A target change in volume per atom of -5.12 % for W2SeS3 (Cm), within 0.20 %, is approached by varying the pressure, with each run computed using GFN1-xTB in tblite 0.8.0. No settings other than 1, 2, 3 and 4 GPa were available for the calculations.

An initial run at 3 GPa yields -4.40 %.

Being too high, this value is followed by a second run at 4 GPa, which is needed to determine the direction of change and gives -5.52 %. No setting meets the tolerance. The neighbouring settings 3 GPa and 4 GPa give results either side of the target of -5.12 %, but neither lies close enough. The nearer is 4 GPa, with -5.52 %, and a straight line between the two results reaches -5.12 % at about 3.6 GPa.